Here 11 crystals of space group Cm are screened for a volume per atom of 22.5 Å³, within 0.6 Å³. The volume per atom of each candidate is computed separately with PET-OMAD-S in UPET. For all candidates, the mean atomic mass is known in advance. It is listed in the following table.

```
candidate,mean atomic mass (u)
B5SbP6,30.1
Al8Cu4AgIr3,72.2
AlGa5N6,38.3
Al2GaIn2P5,50.8
WSiGe,94.9
Ti3N2O3,27.5
AlGa2SbAs2,73.0
Hg2SeS,128.1
Zn3Be3Se2S4,42.4
Al2CdSnSb4,96.5
Al2Ga2InAs5,68.3
```

For crystals of space group Cm, earlier results link mean atomic mass and volume per atom. Those with a higher mean atomic mass mostly have a larger volume per atom. This relation guides the choice.

1. Hg2SeS is calculated first. The result is 27.0 Å³.
2. Since the result is too high, Al2CdSnSb4 is chosen next for its lower mean atomic mass of 96.5 u. It yields 31.5 Å³.
3. With Al2CdSnSb4, the search moved away from the target despite the rule of thumb. The mean atomic mass is only part of the picture. Since the result lies above the target, a crystal with a lower mean atomic mass is taken next: Al2GaIn2P5, at 50.8 u, which gives 22.2 Å³.

This crystal is therefore the one that was sought.